# Finding the biaxial strain in the (100) plane for a target density in LaAgSb2 (P4/nmm)

We look for the biaxial strain in the (100) plane at which LaAgSb2 (P4/nmm) has a density of 8.201 g/cm³. A deviation of up to 0.020 g/cm³ is accepted. The calculations use PBEsol in VASP. Runs can be carried out at -2.4, -1.2, 0, +1.2 and +2.4 % and at no other settings.

We begin with a run at 0 %. This gives 7.981 g/cm³.

At this point the value is too low. The relevant fact is that stretching a crystal usually lowers its density. This points to -2.4 % as the next setting. The run gives 8.212 g/cm³.

This is within the tolerance of the target. The search stops here.

An interpolation between the runs puts exactly 8.201 g/cm³ at about -2.29 %.